Screening films that contain silicon for a target work function

Goal: find which of 10 films that contain silicon has a work function of 5.6 eV, within 0.1 eV. The work function is calculated for one candidate at a time with PBEsol in VASP. Each candidate and its mean nearest-neighbour distance, computed earlier:

| candidate | crystal structure | film | mean nearest-neighbour distance (Å) |
|---|---|---|---|
| SiC(11-20) | NiAs type | 4.3 Å | 1.89 |
| W3Si4Ge2(001) | C2/m | 4.5 Å | 2.50 |
| LaTiSi2(100) | Pmn2_1 | 5.6 Å | 2.60 |
| ZrHf2Si3(100) | – | 10 Å, Zr at the surface | 2.54 |
| NiPtSi(110) | half-Heusler | 7.8 Å | 2.34 |
| NiPtSi2(100) | Pmn2_1 | 7.0 Å | 2.30 |
| Co2NiMo2Si4(11-20) | P3m1 | 7.5 Å | 2.29 |
| CoCuSi2(010) | Pmc2_1 | 11.3 Å | 2.29 |
| ThAu2Si2(100) | I4/mmm | 8.6 Å | 2.60 |
| Ni2Si(010) | Pnma | 3.7 Å | 2.34 |

Among films that contain silicon, a larger mean nearest-neighbour distance has mostly gone with a smaller work function in earlier results, so that guides which candidate to try.

LaTiSi2(100) is calculated first and gives 3.3 eV.

To raise the result, the next crystal has a smaller mean nearest-neighbour distance: SiC(11-20), at 1.89 Å. Its calculation gives 5.7 eV.

That matches the target of 5.6 eV within the tolerance. Search done after two runs.